One of 9 crystals that contain germanium is wanted with a minimum direct gap of 1.52 eV, within 0.10 eV. Candidates are calculated one at a time with revPBE, using Quantum ESPRESSO.

The table below gathers the mean nearest-neighbour distance of each candidate, taken from earlier calculations.

| candidate | mean nearest-neighbour distance (Å) |
|---|---|
| TaAlGe2O6 (P4/mmm) | 2.04 |
| GeC (zinc blende) | 2.00 |
| SiGeO4 (I-4) | 1.66 |
| HfGeO4 (Cmmm) | 1.97 |
| GeO2 (P3_221) | 1.77 |
| SiGe3 (P-4m2) | 2.46 |
| SiGe (P-6m2) | 2.43 |
| SiGeO4 (Cmmm) | 1.83 |
| SiGe (zinc blende) | 2.43 |

In earlier calculations on crystals that contain germanium, a larger mean nearest-neighbour distance has mostly been accompanied by a smaller minimum direct gap, which gives the search a sensible direction.

The first candidate is SiGe (zinc blende), and its minimum direct gap comes out at 1.29 eV. That is too low, so the next candidate should have a smaller mean nearest-neighbour distance: GeC, with 2.00 Å. It gives 3.09 eV. The value lies above the target. A larger mean nearest-neighbour distance is needed, and TaAlGe2O6, with 2.04 Å, gives 1.44 eV. With that, the target of 1.52 eV is met within the tolerance, and the search has found its crystal after three runs.